### Searching crystals that contain carbon for a given shear modulus

Which of 13 crystals that contain carbon has a shear modulus of 25.68 GPa, within 6.00 GPa? Candidates are calculated one at a time, using MACE-MPA-0 in MACE 0.3.16. The formation energy of every candidate is known from earlier calculations. It is listed below.

| candidate | formation energy (eV/atom) |
|---|---|
| HfMoCN (R3m) | -0.815 |
| ZrHf3PC3 (Pmmm) | -0.942 |
| HfTa3C4 (C2/m) | -0.781 |
| Hf2BC (R-3m) | -0.695 |
| B2TeC (I-42d) | 0.505 |
| Si3GeC2 (I-4m2) | 0.043 |
| CdCN2 (R-3m) | -0.011 |
| Zr3HfC2N2 (Cmmm) | -1.408 |
| Hf4CN3 (Pm-3m) | -1.671 |
| NbGeC2 (P3m1) | 0.216 |
| HfVC (Pnma) | -0.468 |
| LaNdB4C4 (P4/m) | -0.485 |
| V5CN4 (R-3m) | -0.921 |

Earlier results for crystals that contain carbon show a trend. Those with a higher formation energy mostly have a lower shear modulus. This guides the choice.

First up: V5CN4, with a calculated shear modulus of 90.77 GPa. The value lies above the target. A candidate with a higher formation energy is needed. CdCN2, at -0.011 eV/atom, gives 23.21 GPa. This is the crystal sought. The search ends.